# Si2GeO6 (C2): adjusting strain along [100] under uniaxial stress to reach a set volume per atom

This search aimed to find the strain along [100] under uniaxial stress that brings the volume per atom of Si2GeO6 (C2) to 13.584 Å³, within 0.010 Å³. All runs used PBE in VASP. Calculations could be set up at -1.5, -0.75, 0, +0.75 and +1.5 % and at no other settings.

Starting at 0 %, we obtained 13.653 Å³. Because stretching a crystal usually gives it more volume and the last result was too high, the next setting followed directly: −1.5 %. Its run gave 13.518 Å³. A linear estimate from the last two runs gave about −0.77 %. At −0.75 %, the nearest available setting, the result was 13.588 Å³. The value was within the tolerance, so we stopped after three runs.